The aim was to find the biaxial strain in the (110) plane for which the density of NiCu9Pt2 (P4/mmm) equals 12.44 g/cm³ to within 0.02 g/cm³. To this end, EAM calculations were run with LAMMPS. Runs are available at -3, -2, -1 and 0 % only.

A first calculation was made at 0 %, yielding 12.08 g/cm³. So far the result is too low. It is known that stretching a crystal usually lowers its density. Accordingly, -1 % is chosen as the next setting, and 12.22 g/cm³ is obtained. A straight line through the last two runs reaches the target at about -2.6 %. The nearest available setting, -3 %, was used next and gave 12.44 g/cm³. This lies within the tolerance, and the search is ended.

The runs are summarized below in chronological order.

```
strain (%)  density (g/cm³)
0                     12.08
-1                    12.22
-3                    12.44
```